We look among 10 crystals of four elements for a minimum direct gap of 2.606 eV within 0.050 eV, calculating one candidate after another with revPBE+D3(BJ) in CP2K 2026.2. Structures: relaxed with PBEsol before these calculations. The mean atomic mass, already known, is listed for each candidate:

| candidate | structure | mean atomic mass (u) |
|---|---|---|
| GaCu2BTe4 | I-4 | 89.75 |
| La4AlCuO8 | C2/m | 55.30 |
| AlIn2BN4 | I-4 | 40.43 |
| KGaTeS | R3m | 67.12 |
| Si2As3PO14 | P1 | 26.79 |
| MgZnCdO3 | P3m1 | 41.68 |
| Ba8Sb4H2O | I4/mmm | 106.91 |
| Al3GaInSb5 | Imm2 | 87.43 |
| MgHg2SeS2 | I-4m2 | 94.76 |
| Mg2Zn3CdO6 | R3 | 37.76 |

Among crystals of four elements, a higher mean atomic mass has mostly gone with a smaller minimum direct gap in earlier results, and the choice follows this.

1. MgHg2SeS2 comes first and yields 0.336 eV.
2. Below the target, so a lower mean atomic mass is needed: Si2As3PO14, at 26.79 u, gives 2.615 eV.

Si2As3PO14 meets the target with 2.615 eV, after two runs.